Calculations with MACE-MPA-0+D3(BJ) in MACE 0.3.16 are used to establish the share of In replaced by Al that gives In2O3 (Pbcn) a volume per atom of 9.28 Å³, to within 0.10 Å³. The available settings are restricted to 0, 12.5, 62.5, 75 and 100 %.

The first run, at 62.5 %, gives 9.62 Å³. The value is above the target, and the direction of change is not yet known, so 75 % is tried next. It gives 9.25 Å³. The target of 9.28 Å³ is thus reached within the tolerance, and the search ends here.